Target: band gap of 4.207 eV (tolerance 0.200 eV). Candidates: 12 crystals with the spinel structure. Method: GLLB-SC, GPAW, one candidate per run. Structure relaxation was carried out with PBE prior to the calculations reported here.

Mean atomic mass of the candidates, known in advance:

```json
[
  {"candidate": "ZnIn2O4", "mean atomic mass (u)": 51.29},
  {"candidate": "CaBi2O4", "mean atomic mass (u)": 74.58},
  {"candidate": "Al2HgS4", "mean atomic mass (u)": 54.68},
  {"candidate": "ZnAl2S4", "mean atomic mass (u)": 35.37},
  {"candidate": "Na2MoO4", "mean atomic mass (u)": 29.42},
  {"candidate": "MgGa2O4", "mean atomic mass (u)": 32.54},
  {"candidate": "Al2CdS4", "mean atomic mass (u)": 42.09},
  {"candidate": "Mg2SiO4", "mean atomic mass (u)": 20.10},
  {"candidate": "Na2WO4", "mean atomic mass (u)": 41.97},
  {"candidate": "In2CdO4", "mean atomic mass (u)": 58.01},
  {"candidate": "Mg2SnO4", "mean atomic mass (u)": 33.05},
  {"candidate": "ZnAl2O4", "mean atomic mass (u)": 26.19}
]
```

In earlier results for crystals with the spinel structure, mean atomic mass and band gap mostly move in opposite directions: a higher mean atomic mass means a smaller band gap. This informs which candidate is tried. First calculated: Mg2SiO4, with a band gap of 8.431 eV. The value is too high. ZnIn2O4, whose mean atomic mass is higher at 51.29 u, is calculated next and gives 2.909 eV. A straight line through the last two results puts the target at a mean atomic mass of about 43.96 u. Of the candidates left, Al2CdS4 comes nearest, at 42.09 u, and it gives 4.038 eV. Search complete: this crystal meets 4.207 eV.